This search seeks the biaxial strain in the (001) plane for which the density of SiGe7 (P-43m) equals 4.81 g/cm³ within 0.01 g/cm³. All runs are PBE calculations in VASP. Only the settings -1.5, -1, -0.5 and 0 % are available for calculation.

The first run, at 0 %, gives 4.78 g/cm³.

The search has so far given a value that is too low. We used the fact that stretching a crystal usually lowers its density to choose the next setting. That setting is −1 %. The result is 4.84 g/cm³.

A straight line through the last two runs reaches the target at about −0.50 %. The nearest available setting is −0.5 %, which gives 4.81 g/cm³.

This result matches the target of 4.81 g/cm³ within the tolerance. The search ends here, after three runs.